**Locating the share of Pb replaced by Sn at which PbSe (rock salt) reaches a set volume per atom**

At which share of Pb replaced by Sn does the volume per atom of PbSe (rock salt) reach 28.44 Å³, within 0.10 Å³? We answer this with r2SCAN calculations in the unnamed code. The available runs cover 0, 25, 50, 75 and 100 % and no other settings.

A first run at 25 % yields 28.97 Å³. The first value is too high, and one point gives no direction. The run at 0 % returns 29.52 Å³.

A straight line through the last two runs reaches the target at about 49 %. The nearest available setting is 50 %, which gives 28.38 Å³. With this, the target is met and the search is complete.

Every run described above appears in the following table, in order of execution.

| share replaced (%) | volume per atom (Å³) |
|---|---|
| 25 | 28.97 |
| 0 | 29.52 |
| 50 | 28.38 |